## Screening of films that contain aluminium by ionisation energy

The ionisation energy was to come to 5.00 eV, within 0.03 eV, for one of 13 films that contain aluminium. The candidates were calculated singly with LDA in CP2K. Relaxation of the structures had been done with PBEsol, ahead of the calculations listed here. Each candidate's band gap, known from previous calculations, is shown in the table below.

| candidate | crystal structure | film | band gap (eV) |
|---|---|---|---|
| Al2PN(11-20) | P3m1 | 5.2 Å | 1.33 |
| AlN(11-20) | wurtzite | 7.8 Å | 2.83 |
| AlInP2(11-20) | P3m1 | 6.0 Å | 1.07 |
| Al2Ga2InP5(100) | I-4m2 | 3.9 Å | 1.66 |
| AlGa3As2P2(11-20) | R3m | 9.8 Å | 0.77 |
| TiAlBi2O6(11-20) | R-3 | 11.1 Å | 0.99 |
| Al7As5P2(110) | – | 14 Å, P at the surface | 0.80 |
| AlGa2SbAs2(11-20) | P3m1 | 8.3 Å | 0.82 |
| Al4C3(11-20) | R-3m | 5.0 Å | 0.21 |
| Al2Ga2InSb5(11-20) | R3m | 4.4 Å | 1.17 |
| Al4InAs2P3(100) | Imm2 | 8.0 Å | 1.10 |
| AlGa4P2N3(11-20) | R3m | 6.8 Å | 1.25 |
| AlGa2In2As5(11-20) | R3m | 4.1 Å | 1.56 |

Earlier results for films that contain aluminium showed that those with a larger band gap mostly had a higher ionisation energy. This guided the choice of candidates.

First, AlGa2In2As5(11-20) was calculated: 5.33 eV.

The value was above the target. A smaller band gap was needed, and TiAlBi2O6(11-20), at 0.99 eV, gave 5.04 eV.

From the last two results, a linear estimate placed the target near a band gap of 0.91 eV. The candidate closest to this, AlGa2SbAs2(11-20) with 0.82 eV, gave 4.99 eV.

This one fell within the tolerance and was taken as the result of the search for 5.00 eV.